Searching among crystals that contain indium for a crystal with a chosen band gap

Target for this search: a band gap of 4.53 eV, within 0.10 eV, among 13 crystals that contain indium. Candidates are calculated in turn with HSE06 in VASP 6.6.1. Each candidate's formation energy, taken from earlier calculations, appears in the following table.

| candidate | formation energy (eV/atom) |
|---|---|
| Mg4GaInAg2S8 (Amm2) | -1.07 |
| ZnInCdCuS4 (I-4) | -0.73 |
| ZnIn2Se4 (P-42m) | -0.73 |
| InCoAgSe3 (Cm) | -0.62 |
| In2S3 (Cc) | -0.65 |
| MgIn2O4 (spinel) | -1.98 |
| AlGaIn2Te4 (I-42m) | -0.42 |
| Ba2Al3InO8 (P3) | -2.86 |
| InSb (zinc blende) | -0.23 |
| VInO4 (P2/c) | -2.07 |
| Al5InSb6 (P3m1) | -0.26 |
| In2BiAs (P-4m2) | -0.17 |
| GaInS2 (R3m) | -0.47 |

Guiding the choice is a rule from earlier results for crystals that contain indium: as formation energy rises, band gap mostly falls.

The first candidate is In2BiAs, with a band gap of 0.00 eV. Too low. Next is Ba2Al3InO8, whose formation energy of -2.86 eV/atom is lower, with a result of 4.58 eV. That matches 4.53 eV closely enough, so the search stops after two runs.